Question: at which biaxial strain in the (0001) plane does the net spin moment per atom of MnRuAs (P-62m) reach 1.334 μB, within 0.007 μB? Calculations with PBEsol in GPAW answer it. Only the following settings are available: -3, -1.5, 0, +1.5 and +3 %.

First run: 0 %, giving 1.302 μB. A second run is needed to find the direction, since the value is too low. At -1.5 % it gives 1.270 μB.

From the last two runs, a straight line puts the target at about +1.5 %. At +1.5 % the value is 1.333 μB. That meets the tolerance, and the search stops after three runs.